## Which of the crystals of space group P4/nmm has the wanted net spin moment per atom

Which of 11 crystals of space group P4/nmm has a net spin moment per atom of 1.03 μB, within 0.04 μB? We calculate the net spin moment per atom one candidate at a time with PBEsol in GPAW. Earlier calculations supply the volume per atom for all candidates. We list them in the table below.

```json
[
  {"candidate": "FeRu", "volume per atom (Å³)": 12.194},
  {"candidate": "VMnAs", "volume per atom (Å³)": 13.466},
  {"candidate": "FeCoPtMo", "volume per atom (Å³)": 13.002},
  {"candidate": "CeRuPO", "volume per atom (Å³)": 15.562},
  {"candidate": "MnZnAs", "volume per atom (Å³)": 16.391},
  {"candidate": "MnAlSn", "volume per atom (Å³)": 16.835},
  {"candidate": "MnAlGe", "volume per atom (Å³)": 14.468},
  {"candidate": "CsVSb", "volume per atom (Å³)": 35.971},
  {"candidate": "MnAlPb", "volume per atom (Å³)": 18.094},
  {"candidate": "LiFeAs", "volume per atom (Å³)": 14.241},
  {"candidate": "CeFePO", "volume per atom (Å³)": 14.352}
]
```

To choose candidates, we use a trend from earlier results: among crystals of space group P4/nmm, a larger volume per atom mostly comes with a smaller net spin moment per atom.

MnAlGe comes first. Its net spin moment per atom is 0.58 μB. We need a smaller volume per atom and take FeRu, with 12.194 Å³. It returns 1.06 μB. That matches the target 1.03 μB within the tolerance, and the search stops at this crystal after two runs.